## Searching among films that contain oxygen for a target ionisation energy

Looking for an ionisation energy of 6.64 eV within 0.10 eV among 15 films that contain oxygen, calculating one candidate at a time with r2SCAN in VASP. Earlier calculations give the mean nearest-neighbour distance for all candidates, collected in this table.

| candidate | crystal structure | film | mean nearest-neighbour distance (Å) |
|---|---|---|---|
| Mg4ZnO5(100) | C2/m | 8.6 Å | 1.957 |
| HfO2(001) | rutile | 8.0 Å | 1.989 |
| PbSO3(010) | P2_1/m | 8.0 Å | 1.728 |
| Na2TeO3(100) | Pma2 | 5.3 Å | 2.077 |
| CdO(001) | rock salt | 21.2 Å | 2.359 |
| TaFeO4(001) | P2_1/c | 7.6 Å | 1.918 |
| TiGeO4(100) | I-4m2 | 3.7 Å | 1.824 |
| NbAlO4(001) | C2/m | 6.2 Å | 1.859 |
| V2Zn2O7(110) | C2/m | 15.1 Å | 1.768 |
| NaNO2(010) | Imm2 | 10.8 Å | 1.535 |
| NbInO4(001) | P2/c | 5.1 Å | 1.907 |
| Si2N2O(010) | Cmc2_1 | 8.3 Å | 1.641 |
| BaGeO3(001) | P2_12_12_1 | 6.4 Å | 1.931 |
| MgSiO3(0001) | R-3 | 9.1 Å | 1.804 |
| NaSbO3(100) | Pnma | 11.0 Å | 2.007 |

For films that contain oxygen, past results show mean nearest-neighbour distance and ionisation energy mostly moving in opposite directions: a larger mean nearest-neighbour distance, a lower ionisation energy. That steers the search.

First candidate: NaSbO3(100), with an ionisation energy of 6.48 eV. Too low, so we chose HfO2(001), with a smaller mean nearest-neighbour distance of 1.989 Å. It gives 5.45 eV. Not what the rule of thumb predicted: HfO2(001) is further off. Mean nearest-neighbour distance isn't everything here. On to the next. To bring the value up, a candidate with a smaller mean nearest-neighbour distance was needed. The choice was MgSiO3(0001), at 1.804 Å, and its result was 5.20 eV. That went the wrong way for MgSiO3(0001). Mean nearest-neighbour distance clearly isn't the whole story, but the search goes on. To bring the result up, I went to NaNO2(010), which has a smaller mean nearest-neighbour distance (1.535 Å). Its result was 6.60 eV. That settles it: this is the crystal we were looking for.